At which biaxial strain in the (110) plane does the density of AlN (rock salt) reach 4.245 g/cm³, within 0.020 g/cm³? Calculations with PBE in SIESTA 5.4.2 are used to find out. Runs can be done only at -4.5, -3, -1.5 and 0 %, and at no other settings.

Run one is at 0 % and comes out at 4.021 g/cm³.

The current value is too low. It is known that stretching a crystal usually lowers its density, so -3 % is the sensible next setting. It gives 4.240 g/cm³.

That falls within tolerance, which finishes the search in two runs.